For ZrTi2NbSi6Ge2 (C222), the biaxial strain in the (010) plane is to be found at which the in-plane stress comes to -4.761 GPa, with a tolerance of 0.500 GPa. The runs are done with r2SCAN in the unnamed code. The runs are restricted to -1.6, -0.8, +0.8 and +1.6 %.

First, -0.8 % is tried. This gives -2.400 GPa. It is known that more stretching needs more tensile stress. With the current value too high, the search was therefore moved to -1.6 %, which gave -4.933 GPa. With this, the target of -4.761 GPa is met within the tolerance, and the search is ended.